We want the biaxial strain in the (10-10) plane at which Co3RuSi4 (R3) has a volume per atom of 12.082 Å³, to within 0.030 Å³. To find it we run MACE-MPA-0 in MACE 0.3.16 at several settings. Runs are possible only at 0, +1.5, +3 and +4.5 %.

We start at 0 % and get 11.422 Å³.

The current result is too low. It helps to recall that stretching a crystal usually gives it more volume. Following that, we moved to +1.5 %, with a result of 11.637 Å³.

A straight line through the last two runs reaches the target at about +4.6 %. The nearest setting we can use is +4.5 %, and it gives 12.100 Å³.

That meets the target of 12.082 Å³ within the tolerance, so no further runs are needed.